Which of 12 crystals that contain sulfur has a band gap of 0.643 eV, within 0.100 eV? The band gap is calculated with HSE06@PBE in GPAW, one candidate at a time. The structures come from an earlier relaxation with PBE.

The mean atomic mass is already known for every candidate:

| candidate | mean atomic mass (u) |
|---|---|
| SrSnS3 (R3m) | 61 |
| RbLiSO4 (P6_3) | 27 |
| Cd4SeS3 (P-43m) | 78 |
| RbYS2 (R-3m) | 60 |
| Mg2Zn2TeS3 (Pmm2) | 50 |
| AgGaS2 (R3m) | 60 |
| BaZrS3 (Pnma) | 65 |
| Pb3TeSeS (Imm2) | 143 |
| Si2SnS6 (C2) | 41 |
| Mg5ZnS6 (R3) | 32 |
| Na2NbPS6 (R3) | 36 |
| Pb4TeS3 (Cm) | 132 |

Earlier results for crystals that contain sulfur show that those with a higher mean atomic mass mostly have a smaller band gap. This guides the choice of the next candidate.

AgGaS2 is calculated first. The result is 1.492 eV. That is too high, so the next candidate has a higher mean atomic mass: Cd4SeS3, with 78 u. It gives 1.689 eV. Contrary to the rule of thumb, Cd4SeS3 takes the value away from the target. So the mean atomic mass does not settle everything. The search proceeds. Since the value is too high, Pb4TeS3 is chosen next for its higher mean atomic mass, 132 u. It gives 0.888 eV. The value lies above the target, so the next candidate needs a higher mean atomic mass. Pb3TeSeS, with 143 u, gives 0.699 eV. This crystal is the one that was looked for, and the search ends after four runs.